Goal: a density of 4.95 g/cm³ for AlGa3Sb4 (P-43m), within 0.01 g/cm³, by adjusting the strain along [111] under uniaxial stress. Calculations: PBE, VASP 6.6.1. The only settings available for runs are -2.4, -1.2, 0, +1.2 and +2.4 %.

I began with −2.4 % and got 5.06 g/cm³. The result so far is too high. Since stretching a crystal usually lowers its density, I moved to −1.2 %, which gives 5.03 g/cm³. From a linear estimate over the last two runs, the target should be near +2.0 %. The nearest setting I can use is +2.4 %: 4.91 g/cm³. By a straight line through the two latest results the target lies at about +1.2 %. At +1.2 %, the closest available, I get 4.95 g/cm³. This meets the target of 4.95 g/cm³ within the tolerance, and I stopped after four runs.